Target density of CaFe2As2 (I4/mmm): determination of the required biaxial strain in the (110) plane

The biaxial strain in the (110) plane at which the density of CaFe2As2 (I4/mmm) reaches 6.54 g/cm³ within 0.02 g/cm³ is sought. It is determined by PBEsol calculations with VASP. The settings available for runs are limited to -2.4, -1.6, -0.8 and 0 %.

The first run, at 0 %, gives 6.34 g/cm³. It is known that stretching a crystal usually lowers its density. With the current value too low, -0.8 % was therefore chosen next, and 6.42 g/cm³ was obtained.

The direction was right, but the change was too small. At -2.4 %, further on, 6.57 g/cm³ is obtained. The results at -2.4 % and -0.8 % bracket the target. The next run, at -1.6 %, gives 6.49 g/cm³. No setting meets the target. The target of 6.54 g/cm³ lies between the results for the neighbouring settings -2.4 % and -1.6 %, but neither result is within the tolerance. The closest is -2.4 %, with 6.57 g/cm³. A straight-line interpolation between the two reaches the target at about -2.10 %.